# Looking through crystals of four elements to match a required density

The task was to find which of 10 crystals of four elements had a density of 9.7 g/cm³, within 0.1 g/cm³. The density was calculated with PBE in VASP 6.6.1 for one candidate at a time. Before the search began, the mean atomic mass of each candidate was known. It is given below.

\begin{tabular}{lrr}
\hline
candidate & structure & mean atomic mass (u) \\
\hline
In6Co2CuAu3 & P2/m & 122 \\
In3Ge2BiS8 & C222 & 68 \\
HfTi2VSe8 & P2 & 80 \\
Gd2Al4Ga4Co & P4/mmm & 69 \\
Na2FeCoO4 & P-3m1 & 28 \\
ZrCoRuSi2 & I-4m2 & 61 \\
Y2AsPO8 & I-4m2 & 34 \\
RbGaSiO4 & P6\_3 & 35 \\
TiVMoN3 & P3m1 & 39 \\
Sr2SnPbO6 & P4/mmm & 60 \\
\hline
\end{tabular}

Among crystals of four elements, a higher mean atomic mass had mostly come with a higher density in earlier results, so this trend was followed when picking candidates.

The first calculation was for In3Ge2BiS8, and the result was 4.9 g/cm³. The value was too low. The next candidate therefore had a higher mean atomic mass: In6Co2CuAu3, with 122 u, which gave 9.7 g/cm³. This crystal was therefore the one sought, found after two runs.